Which of 14 crystals of space group P-6m2 has a formation energy of -0.82 eV/atom, within 0.05 eV/atom? To answer this, we run PBE calculations in Quantum ESPRESSO 7.5, one candidate at a time. Each candidate comes with a known mean atomic mass, listed in the table below.

| candidate | mean atomic mass (u) |
|---|---|
| Co3Cu | 60.1 |
| CaPbP | 92.8 |
| InPd4Ge | 102.2 |
| Al6NiPt | 52.0 |
| MgHfHg6 | 175.8 |
| Sr2Cd5Ag5 | 106.4 |
| Y2GaInO6 | 45.8 |
| TaV2MoP4 | 62.8 |
| Ni2CuPt | 94.0 |
| Ag4Pt3Ir | 151.1 |
| PdIr | 149.3 |
| MgZnAsF | 45.9 |
| V2CuAuSe4 | 84.8 |
| TaNbGaCo3 | 86.7 |

Earlier results for crystals of space group P-6m2 show that those with a higher mean atomic mass mostly have a higher formation energy. I use this to guide the choice.

We begin the search with Ag4Pt3Ir. Its formation energy comes out as 0.09 eV/atom.

Since the last value is too high, the next candidate is InPd4Ge, with a lower mean atomic mass of 102.2 u. We obtain -0.43 eV/atom.

A straight line through the last two results places the target at a mean atomic mass of about 65.5 u. Of the remaining candidates, TaV2MoP4 comes closest (62.8 u), and it gives -0.82 eV/atom.

That is close enough to -0.82 eV/atom, and the search ends with this crystal.